The biaxial strain in the (001) plane at which the volume per atom of BaAl2In2 (Imm2) reaches 27.1 Å³, within 0.1 Å³, was sought by calculations at the PBEsol level with SIESTA. The accessible settings are restricted to 0, +1.2, +2.4 and +3.6 %, and no runs are possible at any other value.

The search was started at +1.2 %. The result was 26.5 Å³. A value that is too low has been obtained up to this point. Since stretching a crystal usually gives it more volume, the setting +2.4 % is selected next, and the result is 26.8 Å³. A straight line through the last two runs reaches the target at about +3.6 %. The nearest available setting, +3.6 %, was used next and gave 27.1 Å³. This lies within the tolerance, and the search is ended.

All runs described above are listed in the table below in the order in which they were performed.

| strain (%) | volume per atom (Å³) |
|---|---|
| 1.2 | 26.5 |
| 2.4 | 26.8 |
| 3.6 | 27.1 |